## Target surface energy among films that contain cadmium

Which of 15 films that contain cadmium has a surface energy of 0.216 J/m², within 0.040 J/m²? The surface energy is calculated with MACE-MPA-0 in MACE, one candidate at a time. For each candidate, the mean nearest-neighbour distance from earlier calculations is as follows.

```
candidate         crystal structure    film  mean nearest-neighbour distance (Å)
Mg2CdSeS2(010)               Cmc2_1   3.6 Å                                 2.42
Li2ZnCdP2(11-20)                R3m   8.4 Å                                 2.48
CdO(110)                  rock salt   5.0 Å                                 2.34
CdSnSb2(11-20)                  R3m   9.4 Å                                 2.83
CdSnO3(001)                    Pnma   5.5 Å                                 2.08
MgCd2Te3(11-20)                P3m1   7.0 Å                                 2.80
Tl2CdGeTe4(100)               I-42m   4.2 Å                                 2.94
CdTe(110)                 rock salt  10.7 Å                                 2.97
MgZn4CdO6(010)                   Cm  15.1 Å                                 1.99
Mg3Cd(0001)                P6_3/mmc  10.2 Å                                 3.13
Mg2ZnCdO4(010)                 Amm2   4.0 Å                                 1.96
CdSnS3(11-20)                   R-3   6.6 Å                                 2.49
CdAs2O6(11-20)                P-31m   4.9 Å                                 1.82
ZnCdO2(110)                  P4/mmm  11.5 Å                                 2.22
CdSnTe2(11-20)                 R-3m   4.5 Å                                 2.89
```

For films that contain cadmium, earlier results link a larger mean nearest-neighbour distance mostly to a lower surface energy. The search uses this to choose candidates. Starting with MgZn4CdO6(010) gives 0.848 J/m². Too high, hence a larger mean nearest-neighbour distance. Mg2CdSeS2(010), at 2.42 Å, gives 0.324 J/m². The last two results, joined by a straight line, reach the target at a mean nearest-neighbour distance of about 2.51 Å. Of the remaining crystals, CdSnS3(11-20) with 2.49 Å is closest. It gives 0.195 J/m². The value falls inside the tolerance, so the search stops with this crystal.